Using the unnamed code with PBEsol, 14 films with (010) faces are screened one at a time for a minimum direct gap of 1.96 eV, within 0.10 eV.

The table below lists the mean nearest-neighbour distance of each candidate, taken from earlier calculations.

```
candidate        crystal structure    film  mean nearest-neighbour distance (Å)
Mg6Se5S(010)                  C2/m   5.7 Å                                 2.62
Zn4CdTeSe4(010)               Imm2   8.2 Å                                 2.44
ZnCdTe2(010)                    Cm  11.1 Å                                 2.65
BaMgF4(010)                 Cmc2_1  21.9 Å                                 2.08
Al4GaAs5(010)                   Cm   6.0 Å                                 2.44
Sc4AlGaN6(010)                C2/m   9.2 Å                                 2.05
InCdAgSe3(010)                  Cm  10.7 Å                                 2.57
PbSO3(010)                  P2_1/m  10.6 Å                                 1.73
NaLiAl2Se4(010)             C222_1   9.6 Å                                 2.47
SrN6(010)                     Fddd  11.5 Å                                 1.38
Al3InAs4(010)                   Cm   4.1 Å                                 2.43
K2BiSbTe4(010)                C2/m   8.9 Å                                 3.02
ZnPbO2(010)                 P2_1/m   5.5 Å                                 1.93
TaInO4(010)                   P2/c  11.6 Å                                 1.95
```

As earlier results for films with (010) faces show, a larger mean nearest-neighbour distance usually means a smaller minimum direct gap. Candidates are chosen with this in mind. First up is ZnCdTe2(010), at 1.47 eV. With the result too low, the search moves to NaLiAl2Se4(010), whose mean nearest-neighbour distance is 2.47 Å, a smaller value. It yields 1.17 eV. Against expectation, NaLiAl2Se4(010) lands further from the target. Mean nearest-neighbour distance alone does not decide the outcome, and the search goes on. With the result too low, the search moves to Zn4CdTeSe4(010), whose mean nearest-neighbour distance is 2.44 Å, a smaller value. It yields 1.11 eV. Zn4CdTeSe4(010) goes against the rule of thumb, showing that mean nearest-neighbour distance does not fully determine the result. Further candidates follow. With the result too low, the search moves to BaMgF4(010), whose mean nearest-neighbour distance is 2.08 Å, a smaller value. It yields 6.70 eV. A straight line through the last two results puts the target at a mean nearest-neighbour distance of about 2.39 Å. Of the remaining candidates, Al3InAs4(010) comes nearest (2.43 Å), and it gives 1.99 eV. Target of 1.96 eV met. This crystal is the one the search was after.